Target: a density of 4.6 g/cm³, within 0.2 g/cm³, among 12 crystals of three elements. Calculations are SevenNet-l3i5 in SevenNet, one candidate per run. Candidates with their mean atomic mass, known in advance:

<table>
<tr><th>candidate</th><th>mean atomic mass (u)</th></tr>
<tr><td>TaNb2In (P2/c)</td><td>120.4</td></tr>
<tr><td>SrCo2As2 (I4/mmm)</td><td>71.1</td></tr>
<tr><td>LuPO4 (I4_1/amd)</td><td>45.0</td></tr>
<tr><td>CrPd3Rh5 (Imm2)</td><td>98.4</td></tr>
<tr><td>CaVO3 (cubic perovskite)</td><td>27.8</td></tr>
<tr><td>In8AuSb (C222)</td><td>123.7</td></tr>
<tr><td>CaMnPb2 (I4/mmm)</td><td>127.4</td></tr>
<tr><td>TiSi3O8 (P3)</td><td>21.7</td></tr>
<tr><td>Zr3HfN4 (Pm-3m)</td><td>63.5</td></tr>
<tr><td>SiSn3O8 (P2/m)</td><td>42.7</td></tr>
<tr><td>MgZn2O3 (C2)</td><td>33.8</td></tr>
<tr><td>CoIr2Si6 (P-3m1)</td><td>68.0</td></tr>
</table>

Earlier results for crystals of three elements show that those with a higher mean atomic mass mostly have a higher density. I use this to choose the next candidate.

The first candidate is LuPO4, and its density comes out as 6.4 g/cm³. Above target. Next candidate: TiSi3O8, mean atomic mass 21.7 u, which is lower. It gives 2.0 g/cm³. A straight line through the last two results puts the target at a mean atomic mass of about 35.5 u. Among those left, MgZn2O3 comes nearest (33.8 u), and it gives 4.6 g/cm³. This is within tolerance, so the search ends here after three runs.